Screening crystals of space group P3m1 that contain sulfur for a given minimum optical phonon frequency

The search covers 9 crystals of space group P3m1 that contain sulfur, with the goal of a minimum optical phonon frequency of 36.7 cm⁻¹ to within 2.0 cm⁻¹. Candidates are calculated one by one with PBEsol as implemented in GPAW 26.7.0. The table lists each candidate together with its mean atomic mass, which is already known.

```
candidate   mean atomic mass (u)
CdHgS2                      94.3
LiAlS2                      24.5
Mg2HgTe2S                   89.4
Cd3HgSe2S2                  95.0
MgZn3SeS3                   49.4
SrHfS3                      72.5
InCuSeS                     72.3
Hg4TeS3                    128.3
Cd2HgTeS2                  102.9
```

For crystals of space group P3m1 that contain sulfur, earlier results show a general trend: where the mean atomic mass is higher, the minimum optical phonon frequency is mostly lower. This trend guides the choice.

1. The search begins with Hg4TeS3, and the calculation gives 15.5 cm⁻¹.
2. The result lies below the target, so the search turns to Cd3HgSe2S2, whose mean atomic mass of 95.0 u is lower. Its calculated value is 24.4 cm⁻¹.
3. From the last two results, a linear estimate puts the target at a mean atomic mass of about 49.0 u. The best match among the remaining candidates is MgZn3SeS3, with 49.4 u. It gives 42.6 cm⁻¹.
4. A straight line through the last two results places the target at a mean atomic mass of about 64.2 u. Of the remaining candidates, InCuSeS comes nearest, with 72.3 u, and it gives 35.6 cm⁻¹.

Since this result is within the tolerance of the target value, the search among the candidates is complete.